A survey of point defects in crystals that contain sodium in pursuit of a target change in volume per atom

Calculations with SevenNet-l3i5+D3(BJ) in SevenNet are used to identify which of 8 point defects in crystals that contain sodium reaches a change in volume per atom of -1.152 %, within 0.200 %. The candidates are treated one at a time.

Previous calculations have established the distance to the site's neighbours of all the candidates, which are summarised in the table below.

```
candidate  crystal structure                      defect  mean distance to neighbours (Å)
K2NaCl3                P-3m1  Cs-doped, cell of 24 atoms                            3.288
Na2O            antifluorite  Li-doped, cell of 48 atoms                            2.251
NaSrIn3P4              P-43m  Cd-doped, cell of 36 atoms                            2.564
NaBiF4                  R-3m   S-doped, cell of 24 atoms                            2.670
NaNbO3                   R3c   N-doped, cell of 30 atoms                            1.941
NaAgBr2                 R-3m   I-doped, cell of 28 atoms                            3.027
NaNO2                   Imm2   W-doped, cell of 32 atoms                            2.237
K4NaCl5                 R-3m  Te-doped, cell of 30 atoms                            3.337
```

For point defects in crystals that contain sodium, earlier work suggests a general tendency: where the distance to the site's neighbours is larger, the change in volume per atom is mostly larger as well. The search makes use of this. The first candidate is W-doped NaNO2, whose change in volume per atom comes out as -2.116 %. With the value below the target, Li-doped Na2O is chosen for its larger distance to the site's neighbours of 2.251 Å. Its result is -1.212 %. With this value close to -1.152 %, the search has found its crystal after two runs.